Finding the pressure that gives SiO2 (Fd-3m) the wanted minimum direct gap

The question is at which pressure the minimum direct gap of SiO2 (Fd-3m) reaches 5.431 eV, within 0.007 eV. We answer it with PBE calculations in VASP. We can only run the calculation at a fixed set of settings, namely 0, 1.5, 3 and 4.5 GPa.

Starting at 0 GPa, the result is 5.374 eV. So the opening run was at the edge of the range, and it gave too low a value. There is no room to go further out, which means every remaining candidate is on one side. We take 3 GPa next and get 5.452 eV. A straight line through the last two results hits the target at roughly 2.2 GPa. The nearest setting to that is 1.5 GPa, which gives 5.416 eV. Neither 1.5 GPa nor 3 GPa gives a result within the tolerance of the goal, even though 5.431 eV lies between them and they are neighbours. The closer one is 1.5 GPa, which gives 5.416 eV. Interpolating linearly between the two results, we would expect to reach the target at about 2.1 GPa.